# Tuning the volume per atom of Ga3Sb2As (P3m1) by strain along [1-100] under uniaxial stress

The task is to determine the strain along [1-100] under uniaxial stress that brings the volume per atom of Ga3Sb2As (P3m1) to 26.285 Å³, allowing a deviation of 0.020 Å³. Each run is an LDA calculation in CP2K. Consider only 0, +1.2, +2.4 and +3.6 %, since runs at any other setting are not possible here.

We begin at 0 % and obtain 25.949 Å³. The current result is too low. It is known that stretching a crystal usually gives it more volume. The search therefore moves to +2.4 %, which gives 26.272 Å³. The result is within the tolerance of the target value, so no further run is needed. The search took two runs.